Candidates are drawn from 9 crystals of space group C222, and for each in turn the effective electron mass is calculated with r2SCAN in GPAW. The aim is a value of 0.694 mₑ, within 0.020 mₑ.

Earlier calculations give the band gap of every candidate, as set out in the following table.

```
candidate     band gap (eV)
ZnBe2F6                6.65
Zn2BeF6                5.57
AlGa5Sb6               0.65
Si2CO6                 6.75
ZnBe2Br6               4.25
Al6AsP5                1.82
Al4Cu2AsPSe4           1.22
Zr2HfSiO8              3.93
ZnBe2Cl6               5.50
```

For crystals of space group C222, earlier calculations indicate that the effective electron mass is mostly larger where the band gap is larger. The selection of candidates follows this trend.

For ZnBe2F6, the first candidate, the effective electron mass comes out at 0.762 mₑ. With the result above the target, Zn2BeF6 follows, having a band gap of 5.57 eV, which is smaller. Its result is 0.699 mₑ. The result falls within the tolerance of the target, so this is the crystal being sought.